Calculations with PET-MAD-S 1.6+D3(BJ), performed in UPET 0.3.1, are used to locate the share of Sb replaced by Mg at which Sb2Te3 (R-3m) has a lattice parameter c of 29.6395 Å, within 0.0900 Å. Calculations are available only at the following settings: 0, 7.14, 12.5 and 25 %.

An initial run is made at 0 %, and it gives 31.4554 Å. With the extreme setting of the first run giving too high a result, every remaining candidate lay on a single side of it. Of these, 7.14 % was tried next, and the calculation returned 31.2953 Å. Since the value is approaching the target but has not reached it, the following run is at 25 %. It returns 29.6287 Å. This meets the target within the tolerance, and three runs were needed in all. An interpolation between the calculated points places the exact value of 29.6395 Å near 24.88 %.